The goal is the thickness of a film with (110) faces at which MgO (rock salt) has an electron affinity of 2.59 eV, to within 0.01 eV. Each run uses PBE+D3 in GPAW. Before these calculations, each structure was relaxed with PBE. Only 6, 7.5, 9 and 10.5 Å are open to calculation.

A first calculation at 6 Å gives 2.76 eV. The value from the first run is too high. That run used an extreme setting, so every remaining setting lies on one side. We try 9 Å next and get 2.63 eV. The value moved toward the target but did not reach it. A run further on, at 10.5 Å, gives 2.59 eV. This is within the tolerance. The search ends.